Goal: among 8 crystals of space group Cm that contain arsenic, find one whose band gap is 0.950 eV within 0.040 eV. Method: AM05 calculations in VASP, one candidate after another.

Each candidate's mean nearest-neighbour distance is known from earlier calculations. The values are:

```
candidate      mean nearest-neighbour distance (Å)
Nb2AsP                                       2.540
Ga3InSb2AsP                                  2.488
Al3InSb2AsP                                  2.499
Al5Sb4As                                     2.607
AlGa2InSb2AsP                                2.491
Al5AsP4                                      2.377
Ta2AsP                                       2.526
TaNbAsP                                      2.534
```

The choice is guided by earlier results for crystals of space group Cm that contain arsenic. In these, the crystals with a larger mean nearest-neighbour distance mostly have a smaller band gap.

We start with TaNbAsP, which gives 0.000 eV. The value is short of the target, so a crystal with a smaller mean nearest-neighbour distance comes next. For Al5AsP4, with 2.377 Å, the result is 1.222 eV. The value exceeds the target, so a crystal with a larger mean nearest-neighbour distance comes next. For Ga3InSb2AsP, with 2.488 Å, the result is 0.000 eV. No crystal was found. To see why the search stops, compare two facts. First, the results so far and the search rule require a mean nearest-neighbour distance between 2.377 Å and 2.488 Å. Second, none of the candidates not yet tried lies in that range. The result nearest to the range was 1.222 eV, for Al5AsP4.